Target: a volume per atom of 11.346 Å³ for Fe2CoNi8Pt (Amm2), within 0.009 Å³. The setting varied is strain along [001] under uniaxial stress, and each run is carried out with PET-OMat-S in UPET. Calculations can be carried out only at -3.6, -2.4, -1.2 and 0 %, so any answer is restricted to these settings.

Starting at 0 % gives a value of 11.399 Å³. Because stretching a crystal usually gives it more volume and the current value is too high, the workflow selects -2.4 % as the next setting. It returns 11.280 Å³.

Drawing a straight line through the two most recent points suggests about -1.1 %. The closest setting that can be used is -1.2 %, yielding 11.342 Å³. The result is close enough to 11.346 Å³, and the search stops here after three runs.